### The formation energy of crystals of space group I-4m2: looking for a match

Here, 15 crystals of space group I-4m2 are candidates for a formation energy of −2.5670 eV/atom, with a tolerance of 0.1000 eV/atom. Their formation energies are calculated singly with PBEsol, run in VASP, until one fits. The following table gives the volume per atom for every candidate, taken from earlier calculations.

```
candidate  volume per atom (Å³)
Cd4SbBr2N                 23.46
InSi2SbO8                 10.76
TiVO4                     10.95
EuLuV2Se8                 27.00
NbInSi2O8                 10.63
NbAl2Co                   14.15
MgZn4O5                   11.84
Mg2Cu3O5                  11.41
Ti2NiSi                   13.56
AlIn2As2P                 25.38
ZrTiSi2O8                 10.34
In5AsP2N2                 21.46
GeO2                      17.42
ZrSi2GeO8                 10.22
NbVBi2O8                  14.91
```

In crystals of space group I-4m2, as earlier calculations show, a larger volume per atom mostly coincides with a higher formation energy. The search takes this tendency as its guide. Beginning with Mg2Cu3O5, the formation energy is found to be −1.3361 eV/atom. Too high, then. Moving to a smaller volume per atom leads to ZrSi2GeO8 (10.22 Å³), for which the calculation returns −2.5726 eV/atom. This crystal is therefore the one sought, and the search ends here.